### Tuning the maximum gap near the Fermi level of CaGe2O5 (P-1) by share of O replaced by Se

At which share of O replaced by Se does the maximum gap near the Fermi level of CaGe2O5 (P-1) come to 3.69 eV, within 0.02 eV? I settle this with HSE06 calculations in the unnamed plane-wave code. My calculations are restricted to the settings 0, 3.33, 5 and 10 %, so I cannot evaluate any value in between.

At 0 %, the first calculation yields 4.61 eV. The first run, at the extreme end of the available settings, gave a result that was too high, so only the settings on one side of it remain. I continue with 3.33 %, which gives 3.73 eV. The last change was correct in direction but insufficient. The run at 5 % gives 3.68 eV. That meets the target of 3.69 eV within the tolerance, and the search ends after three runs.